Finding a crystal of chosen elastic constant C11 among crystals that contain hafnium

Target: an elastic constant C11 of 130 GPa, within 20 GPa, among 12 crystals that contain hafnium. Each candidate is calculated in turn using PET-OMat-S in UPET 0.3.1.

Earlier calculations supply the formation energy for the candidates, tabulated here.

```
candidate	structure	formation energy (eV/atom)
Hf2Sn2PI	P4mm	-0.277
SrHfSb6	P4/mmm	-0.189
Hf3TiMo8	P-4m2	-0.115
HfV2WN4	P3m1	-0.985
Hf2CrCN2	P3m1	-1.145
ZrHfAlPt	F-43m	-0.384
ZrHfSiC	P4/mmm	-0.388
SrHfBi6	P4/mmm	-0.113
Hf3As4	I-43d	-0.765
HfN	rock salt	-1.805
Hf6TaC4N3	R3m	-1.254
Hf2Ni3S2	R-3m	-0.553
```

For crystals that contain hafnium, earlier data link a higher formation energy to a lower elastic constant C11 in most cases, and this steers the selection.

A first calculation, for HfN, gives 522 GPa. As the value is above the target, Hf2Ni3S2 is chosen next for its higher formation energy of -0.553 eV/atom. It yields 189 GPa. The straight line through the two latest results meets the target at a formation energy near -0.331 eV/atom. The next candidate, ZrHfAlPt (-0.384 eV/atom), returns 136 GPa. The search ends with this crystal, which meets the target after three runs.